Target: density of Al3B4N7 (Cm) equal to 2.499 g/cm³ (tolerance 0.020 g/cm³). Varied: pressure. Method: rVV10, the unnamed code. The data set contains runs at 0, 2, 4 and 6 GPa and at no other settings.

A first calculation at 6 GPa gives 2.664 g/cm³. The current value is too high. Since pressure raises the density, the next setting is 2 GPa, which gives 2.485 g/cm³.

With 2.485 g/cm³ at 2 GPa, the target of 2.499 g/cm³ is met after two runs. Interpolating between the calculated points gives about 2.31 GPa for exactly 2.499 g/cm³.